### Finding the pressure that gives Na2VMn3O8 (R-3m) a chosen volume per atom

The question is which pressure brings the volume per atom of Na2VMn3O8 (R-3m) to 10.135 Å³, within 0.030 Å³. Calculations with PBEsol in VASP answer it. The available settings are 0, 2, 4 and 8 GPa. No others can be run.

First setting: 4 GPa. Result: 10.389 Å³.
So far the result is too high. Since pressure lowers the volume per atom, the next setting is 8 GPa. It gave 10.145 Å³.
The value falls inside the tolerance. The search took two runs in all.